The aim of this experiment is to find the strain along [111] under uniaxial stress at which ScIn3N4 (Pm-3m) has a uniaxial stress of -3.6 GPa, with a tolerance of 0.8 GPa. The runs use PET-MAD-S 1.6 in UPET 0.3.1. Calculations are available only at the following settings: -2.4, -1.2, +1.2 and +2.4 %.

We begin at +2.4 %, which yields 7.7 GPa.

The value so far is too high. Since more stretching needs more tensile stress, the next run moves to +1.2 %, which gives 3.8 GPa.

A linear estimate from the last two points puts the target near -1.1 %, so the run is made at -1.2 %, the closest setting available, and gives -3.9 GPa.

That is within the tolerance, and no further run is needed.